Mean nearest-neighbour distance of YAgO2 (P6_3/mmc) as a function of pressure

The question is at which pressure the mean nearest-neighbour distance of YAgO2 (P6_3/mmc) comes to 2.0442 Å to within 0.0030 Å. It is answered by calculations with r2SCAN in the unnamed plane-wave code. Calculations can be carried out at the following settings only: 0, 4, 8, 12 and 16 GPa.

Run 1, at 8 GPa, gives 2.0747 Å.

At this stage the result is too high, and pressure usually brings the atoms closer together. Setting 12 GPa is therefore run next. It gives 2.0591 Å.

Drawing a straight line through the two latest results puts the target near 15.8 GPa, so the next run is at 16 GPa. It gives 2.0452 Å.

The result agrees with the target of 2.0442 Å to within the tolerance, so the search is complete after three runs.